Among 15 crystals of space group R-3m that contain tellurium, a crystal with a lattice parameter a of 4.013 Å within 0.020 Å is sought. The lattice parameter a is calculated for one candidate at a time, with rev-vdW-DF2 in VASP. Each candidate is listed below with its known mean atomic mass.

| candidate | mean atomic mass (u) |
|---|---|
| Pb2TeSe | 155.2 |
| Sb2Te3 | 125.3 |
| Cd2TeSe | 107.8 |
| Al2GeTe4 | 91.0 |
| Sc2Te2Se | 84.8 |
| AlSiTe | 60.9 |
| GeSnSb4Te8 | 121.4 |
| Sn2TeSe | 111.0 |
| As4Te3 | 97.5 |
| ZnTe | 96.5 |
| AlTe | 77.3 |
| Mn3Te4 | 96.5 |
| Pb4Sb2Te2S5 | 114.4 |
| As2Te2Se | 96.8 |
| PtTe | 161.3 |

For crystals of space group R-3m that contain tellurium, earlier results indicate that the lattice parameter a is mostly larger where the mean atomic mass is higher. Candidates are chosen accordingly.

1. The search starts with As2Te2Se, which gives 3.984 Å.
2. With the result too low, Cd2TeSe is calculated next, as its mean atomic mass of 107.8 u is higher. The value obtained is 4.138 Å.
3. By linear estimate, the target corresponds to a mean atomic mass of about 98.9 u. The next candidate is therefore As4Te3, whose mean atomic mass is 97.5 u. It gives 4.032 Å.

This crystal is therefore the one sought, and the search ends after three runs.